Setting the static permittivity of MgZnO2 (P3m1) by varying the biaxial strain in the (10-10) plane

We ask at which biaxial strain in the (10-10) plane the static permittivity of MgZnO2 (P3m1) reaches 15.7, within 0.1. We answer this with r2SCAN calculations in the unnamed plane-wave code. Calculations are available only at -3, -2, -1 and 0 %.

Our first run uses −1 % and returns 15.0.

The first value is too low. To learn which way to move, we run at 0 %. This gives 15.7.

The target, 15.7, is thus met within the tolerance. In total the search took two runs.